Target: a minimum direct gap of 0.80 eV, within 0.07 eV. Candidates: 11 crystals of space group Immm. Method: PBE in CP2K, one candidate per run.

Earlier calculations give the formation energy of each candidate:

```
candidate   formation energy (eV/atom)
Hf2TiO6                         -3.257
Zr2HfTiO8                       -3.320
Lu2In3N5                        -0.541
YAl4N5                          -1.135
Lu2InN3                         -1.123
Hf2SN2                          -1.845
TiGe3O8                         -1.848
Hf2SnO6                         -2.741
La3Ti2N3O4                      -2.476
Mg3Zn2O5                        -2.122
TaNbAl2O8                       -2.822
```

Among crystals of space group Immm, a higher formation energy has mostly gone with a smaller minimum direct gap in earlier results. The search uses this as a guide. For Hf2TiO6, the first candidate, the minimum direct gap is 1.71 eV. Too high. A crystal with a higher formation energy is chosen, TiGe3O8 (-1.848 eV/atom), and gives 1.50 eV. Above target, so the next candidate is Lu2InN3, with a higher formation energy of -1.123 eV/atom. It gives 1.25 eV. This is too high, so the next candidate has a higher formation energy: Lu2In3N5, with -0.541 eV/atom. It gives 0.33 eV. After four runs, the search stops without a result. The target was 0.80 eV. The results and the search rule place the formation energy of the wanted crystal between -1.123 eV/atom and -0.541 eV/atom, and none of the remaining candidates has a formation energy in this interval. The nearest value came from Lu2InN3, at 1.25 eV.